Finding a crystal with a given mean nearest-neighbour distance among crystals that contain oxygen

Which of 12 crystals that contain oxygen comes to a mean nearest-neighbour distance of 1.85 Å, within 0.02 Å, is found by calculating the candidates one after another with MACE-MPA-0 in MACE 0.3.16.

To guide the choice, the table below gives the mean atomic mass of each candidate, which is known in advance.

```
candidate             structure  mean atomic mass (u)
SrCaSn2O6                  Pmma                  46.1
Si3GeO8                     P-4                  23.7
Cs2PbO3                    Cmcm                  86.8
Sc2TaNbO8                    P1                  41.0
Zr2NbSiO8                 P-4m2                  36.0
RuPbO3         cubic perovskite                  71.3
Ba2SrHf4SnO12            I4/mmm                  69.3
Ca4As2O                  I4/mmm                  46.6
LaNbPb2S3O3                Pmm2                  79.0
BaSr2Sn3O9                P-3m1                  54.2
Li4Hf2SiGeO10             P-4m2                  35.9
Ba3HfTi2O9                 Cmmm                  55.3
```

Among crystals that contain oxygen, a higher mean atomic mass has mostly gone together with a larger mean nearest-neighbour distance in earlier results, and the search makes use of this.

We start with LaNbPb2S3O3. Its mean nearest-neighbour distance is 2.33 Å. The result is above the target. Turning to a crystal with a lower mean atomic mass, we pick Sc2TaNbO8 (41.0 u) and get 1.96 Å. Joining the last two results with a straight line points to a mean atomic mass near 29.7 u. The closest remaining candidate is Si3GeO8, at 23.7 u, which yields 1.64 Å. A linear estimate from the two latest results suggests a mean atomic mass of roughly 35.1 u. Among those not yet tried, Li4Hf2SiGeO10 is nearest, with 35.9 u. Its result is 1.85 Å. That result lies within the tolerance, which makes this crystal the one being sought. The search ends after four runs.